# Films with (11-20) faces screened by electron affinity

Question: which of the 12 films with (11-20) faces has an electron affinity of 4.3 eV, within 0.1 eV? The electron affinity is calculated with HSE06 in VASP, one candidate at a time. Before these calculations, the structures had been relaxed with PBE.

The table lists the band gap of each candidate as obtained in earlier calculations.

| candidate | crystal structure | film | band gap (eV) |
|---|---|---|---|
| SrMgTeSe(11-20) | R3m | 6.5 Å | 2.52 |
| AlN(11-20) | P6_3/mmc | 9.9 Å | 3.08 |
| TiSiC2(11-20) | P6_3mc | 8.0 Å | 1.65 |
| Cs2RbTlI4(11-20) | – | 11 Å, Tl at the surface | 4.34 |
| MgCd2O3(11-20) | P3m1 | 5.2 Å | 2.49 |
| KYS2(11-20) | R-3m | 8.1 Å | 3.54 |
| LaCuSO(11-20) | P-6m2 | 8.0 Å | 2.80 |
| Ga2SbAs(11-20) | P3m1 | 6.3 Å | 1.12 |
| LaLuO3(11-20) | P3m1 | 5.6 Å | 3.54 |
| Cd3TeSeS(11-20) | P3m1 | 4.4 Å | 2.83 |
| In3As2P(11-20) | P3m1 | 8.6 Å | 1.56 |
| In3SbP2(11-20) | P3m1 | 6.6 Å | 1.15 |

In earlier results for films with (11-20) faces, the electron affinity is mostly smaller where the band gap is larger. This is used to select among the candidates.

1. First, LaCuSO(11-20). Result: 1.4 eV.
2. Too low, so a crystal with a smaller band gap is next: Ga2SbAs(11-20), with band gap 1.12 eV. It gives 4.3 eV.

The result matches the target 4.3 eV, so this is the crystal looked for. The search stops after two runs.